For Sc4AlN5 (R-3m), the biaxial strain in the (0001) plane was sought at which the mean nearest-neighbour distance equals 2.243 Å to within 0.002 Å, using Quantum ESPRESSO with PBE. Only the settings 0, +1, +2 and +3 % can be used for the runs.

The search was started at 0 %, where a value of 2.207 Å was obtained. Because stretching a crystal usually moves its atoms apart, a result that is too low indicates on which side the next setting lies. +1 % was therefore run, giving 2.219 Å. A linear estimate from the last two results places the target near +3.0 %. The closest available setting is +3 %, which gave 2.244 Å. With this result inside the tolerance, the search was concluded after three runs.